**Search for a target volume per atom among crystals that contain strontium**

The aim is a crystal among 13 crystals that contain strontium whose volume per atom is 21.415 Å³, within 0.400 Å³. The volume per atom is obtained with r2SCAN+rVV10 in the unnamed code for one candidate after another.

Known values of the mean atomic mass for all candidates are given below.

```
candidate       structure  mean atomic mass (u)
Sr2ZrPbO6            Amm2                  57.0
SrPtS2O              Cmcm                  72.6
BaSrHfSnO6           Pmmm                  61.8
SrZr3O6            P4/mmm                  45.7
Sr2NiCuAs2          P-6m2                  74.6
SrCaSn2O6           I-42m                  46.1
BaSrCa2N2Cl2          R3m                  50.5
Sr2SiN2Cl2           C2/m                  43.2
NaSrLaTi4PbO12      P-42m                  42.0
SrZnF4             Cmc2_1                  38.2
SrCd3O4             Pm-3m                  61.1
Ba2SrCaTi4O12      I4/mmm                  39.3
Sr2CuO3              Immm                  47.8
```

Earlier results for crystals that contain strontium show that those with a higher mean atomic mass mostly have a larger volume per atom. This trend guided the choice of candidates. For SrCd3O4, the first candidate, the volume per atom comes out as 13.850 Å³. With the value too low, the next candidate is Sr2NiCuAs2, with a higher mean atomic mass (74.6 u). It yields 21.618 Å³. The crystal matches the target of 21.415 Å³. The search ends after two runs.